Screening crystals that contain sulfur for a chosen minimum direct gap

Which of 8 crystals that contain sulfur reaches a minimum direct gap of 2.0 eV, within 0.1 eV? Each candidate is calculated in turn with HSE06@PBE in GPAW. Before these calculations, the structures were relaxed with rev-vdW-DF2. The mean atomic mass of each candidate is already known and is listed below.

| candidate | structure | mean atomic mass (u) |
|---|---|---|
| InGe2BiS5 | P3m1 | 70 |
| Sn4TeSeS2 | Pm | 93 |
| PtSn2Se2S4 | P-3m1 | 80 |
| GeSnTeS | R3m | 88 |
| GeSnS4 | P-3m1 | 53 |
| PdPtS4 | P2_1/c | 72 |
| SnPb7Se6S2 | Pm | 132 |
| Sn3SO6 | Cmcm | 48 |

The choice is guided by earlier results for crystals that contain sulfur, in which the minimum direct gap is mostly smaller where the mean atomic mass is higher. The search starts with PtSn2Se2S4, which gives 1.8 eV. The result is too low, which points to a lower mean atomic mass. The next candidate is therefore PdPtS4, with a mean atomic mass of 72 u, and it gives 1.9 eV. This crystal matches the target, and the search ends here.